The task is to find the share of Sn replaced by Pb at which Sn (I4_1/amd) has a distance to the site's neighbours of 3.144 Å, to within 0.001 Å. Each run uses PBEsol in VASP. Runs can only be done at 0, 3.12, 6.25 and 12.5 %. Nothing in between is available.

Starting at 3.12 %, the calculation returns 3.140 Å. Too low so far, and one run alone gives no direction. At 12.5 %, the second run yields 3.166 Å. The runs at 3.12 % and 12.5 % fall on either side of the target. A run at 6.25 %, between the two, yields 3.147 Å. Settings 3.12 % and 6.25 % are neighbours, and their results enclose 3.144 Å. Both miss the tolerance. The best available choice is 6.25 %, giving 3.147 Å, while a straight line between the two results crosses the target at about 4.9 %.